# Screening films with (11-20) faces for a target surface energy

Which of 13 films with (11-20) faces has a surface energy of 0.640 J/m², within 0.100 J/m²? The surface energy is calculated with r2SCAN in VASP, one candidate at a time. Earlier calculations give the following mean nearest-neighbour distances for the candidates.

```
candidate          crystal structure   film  mean nearest-neighbour distance (Å)
Ba2TlPCl2(11-20)               P-6m2  8.9 Å                                 3.02
TaMoCN(11-20)                  P-6m2  4.4 Å                                 2.07
ScAlN2(11-20)                    R3m  6.6 Å                                 1.89
Ca2BrN(11-20)                   R-3m  7.3 Å                                 2.46
Ga3In2As4P(11-20)                R3m  6.1 Å                                 2.45
CuIr(11-20)                     R-3m  5.3 Å                                 2.50
GaAlAs2(11-20)                   R3m  6.1 Å                                 2.44
InAg2Au(11-20)                  P3m1  7.5 Å                                 2.81
GeSn2Te2Se(11-20)               P3m1  6.4 Å                                 2.71
TaMoC2(11-20)                  P-6m2  4.4 Å                                 2.09
Al3Ir(11-20)                    R-3m  5.8 Å                                 2.55
PdAs2O6(11-20)                 P-31m  9.8 Å                                 1.82
CaCuP(11-20)                P6_3/mmc  6.0 Å                                 2.45
```

In earlier results for films with (11-20) faces, mean nearest-neighbour distances and surface energies mostly move in opposite directions: a larger mean nearest-neighbour distance, a lower surface energy. The selection follows this trend. We start with TaMoC2(11-20) and obtain 3.166 J/m². Above the target. Next is Ba2TlPCl2(11-20), whose mean nearest-neighbour distance is larger at 3.02 Å, with a result of 0.402 J/m². A straight line through the last two results gives a target mean nearest-neighbour distance of about 2.94 Å. InAg2Au(11-20), at 2.81 Å, is the closest one left and yields 0.649 J/m². It meets the target 0.640 J/m², and the search ends with this crystal.